Which strain along [001] under uniaxial stress gives Ba2TiSnO6 (P4/mmm) a band gap of 2.88 eV, within 0.01 eV? Calculations with r2SCAN in VASP settle this. Only -2.4, -1.2, 0, +1.2 and +2.4 % are available as settings for the runs.

Our first run uses -2.4 % and returns 3.05 eV. We begin at the edge of the range and get a value that is too high. This leaves one direction open, so we continue with 0 % and obtain 2.97 eV.

Fitting a straight line to the last two runs puts the target near +2.7 %. We take +2.4 %, the closest setting, which yields 2.88 eV. That is within the tolerance, so no further runs are needed.